This section determines which strain along [001] under uniaxial stress brings the mean nearest-neighbour distance of VWN2 (Amm2) to 2.088 Å within 0.001 Å, using PET-MAD-S 1.6 in UPET. Calculations are available only at -1.5, 0, +1.5 and +3 %.

Beginning at 0 %, the calculation returns 2.098 Å.

So far the value is too high. It is known that stretching a crystal usually moves its atoms apart. The next run accordingly used −1.5 % and obtained 2.088 Å.

This meets the target 2.088 Å within the tolerance, and no further run is needed.